The question is which biaxial strain in the (100) plane brings the mean nearest-neighbour distance of MgZn4O5 (Cm) to 1.966 Å, within 0.001 Å. It is answered by PBEsol calculations carried out with VASP 6.6.1. Runs are available at -0.5, 0, +0.5 and +1 % and at no intermediate or further settings.

The first run, at 0 %, gives 1.969 Å. Because stretching a crystal usually moves its atoms apart, a value that is too high indicates which side to search. The next setting was −0.5 %, and the result was 1.966 Å. This meets the target within the tolerance. The search stops here, with two runs made in total.